The goal is to find, among 10 crystals of space group R-3m, one with a band gap of 1.753 eV to within 0.100 eV. We compute the band gap candidate by candidate, using r2SCAN in GPAW. These calculations start from structures relaxed earlier with another method, namely PBEsol. Already known for each candidate is its mean atomic mass, shown below.

```
candidate  mean atomic mass (u)
K4HgP2                     59.8
ReW4                      184.3
RbLaS2                     72.1
Ga2SbBr                    85.3
SiGe                       50.4
KLaO2                      52.5
Pb2TeS                    143.5
CuIr                      127.9
NaCoO2                     28.5
NaSbTe2                   100.0
```

Earlier results for crystals of space group R-3m show that those with a higher mean atomic mass mostly have a smaller band gap, so we use that to choose.

Starting with K4HgP2, we get a band gap of 1.354 eV. Below the target. Next is SiGe, whose mean atomic mass is lower at 50.4 u, giving 0.627 eV. Here the rule of thumb fails, since SiGe ends up further from the target, so something besides the mean atomic mass plays a part. As the value is below the target, NaCoO2 is tried next, having a lower mean atomic mass (28.5 u). It yields 1.734 eV. That matches 1.753 eV, so the search ends here after three runs.